Goal: find the share of Ti replaced by Ta at which the Poisson's ratio of TiB2 (P6/mmm) reaches 0.18, within 0.01. Calculations with PBEsol in Quantum ESPRESSO are used to answer this. Available settings for the runs: 0, 33.3, 66.7 and 100 %, and no others.

Run 1, at 0 %, comes out at 0.12. Undershoot on run one, taken at the limit of the settings. Moving inward to 33.3 %, the value is 0.15. Fitting a straight line to the last pair of runs points to about 67 %. At 66.7 %, the nearest setting on offer, the result is 0.18. That is within tolerance, so the search stops here.